Which of 9 crystals of space group R-3m has a formation energy of −3.3260 eV/atom, within 0.0800 eV/atom? The formation energy is calculated with r2SCAN in VASP, one candidate at a time. The mean nearest-neighbour distance of each candidate is known from earlier calculations. The values are listed below.

| candidate | mean nearest-neighbour distance (Å) |
|---|---|
| Ge2SeS | 2.73 |
| ZrTi4N5 | 2.14 |
| LaCdPO | 2.45 |
| Ta2Nb3P5 | 2.52 |
| CuPt | 2.65 |
| Mg2Sc3GaO8 | 2.02 |
| AgSn2As2 | 2.74 |
| Ca2N | 2.43 |
| Al3Pt | 2.64 |

The choice follows a trend seen in earlier results for crystals of space group R-3m. Those with a larger mean nearest-neighbour distance mostly have a higher formation energy.

First comes ZrTi4N5. Its result is −1.9452 eV/atom. The value exceeds the target. A smaller mean nearest-neighbour distance is called for. Mg2Sc3GaO8 has 2.02 Å and gives −3.2782 eV/atom. The crystal matches the target within the tolerance. The search ends.